We look for the biaxial strain in the (0001) plane that brings the maximum zone-centre phonon frequency without LO shift of WS2 (P6_3/mmc) to 447.3 cm⁻¹, allowing a deviation of 0.9 cm⁻¹. The runs are LDA calculations carried out in SIESTA 5.4.2. Calculations are available only at -2.4, -1.2, 0, +1.2 and +2.4 %, so the answer has to be chosen from among these settings.

The search opens with a run at -2.4 %, which gives 453.8 cm⁻¹. We started at one end of the available settings, and the value there is too high. Only the settings on the opposite side can help, so the next run uses 0 % and yields 444.6 cm⁻¹. Drawing a straight line through the last two results, we expect the target near -0.7 %. We therefore run at -1.2 %, the closest available setting, and obtain 449.3 cm⁻¹. Since no further setting lies between -1.2 % and 0 %, and neither of their results is within the tolerance of the target, no setting satisfies the condition. The closest is -1.2 %, which gives 449.3 cm⁻¹. Linear interpolation between the two results suggests that 447.3 cm⁻¹ would be met at about -0.7 %.